I looked for a crystal with a density of 9.810 g/cm³, within 0.200 g/cm³, among 12 crystals that contain ruthenium, working through them one at a time with MACE-MPA-0 in MACE 0.3.16.

For every candidate the mean atomic mass was already available, as the table below shows.

```
candidate,structure,mean atomic mass (u)
NbCoRuMo,Pmmm,87.2
Co2NiRuSi8,Cm,41.9
RuSbS,P2_1/c,85.0
CoRu7,Cmmm,95.8
Al3NiCuRu3,Amm2,63.3
CoPdRu2Si8,P4mm,49.3
RuSe2,Pnnm,86.3
Al3Ru4Mo,I4/mmm,72.6
Ag3Ru,Cu3Au type,106.2
BaRu2PbO6,P4/mmm,64.3
Sr2RuSnO6,I4/m,49.1
TiCo3Ru3Mo,P-4m2,78.0
```

Earlier results for crystals that contain ruthenium show that those with a higher mean atomic mass mostly have a higher density, and I used this to guide the choice.

For CoPdRu2Si8, the first one I calculated, the result was 5.566 g/cm³.

Being too low, the result pointed to a crystal with a higher mean atomic mass. That was CoRu7, at 95.8 u, with a result of 11.243 g/cm³.

A straight line through the last two results puts the target at a mean atomic mass of about 84.1 u. Of the crystals left, RuSbS comes nearest, at 85.0 u, and it gave 7.507 g/cm³.

The last two results, joined by a straight line, point to a mean atomic mass of about 91.7 u. Among the remaining crystals NbCoRuMo is closest, with 87.2 u, and it gave 9.942 g/cm³.

That makes this crystal the one being looked for, and the search stops here.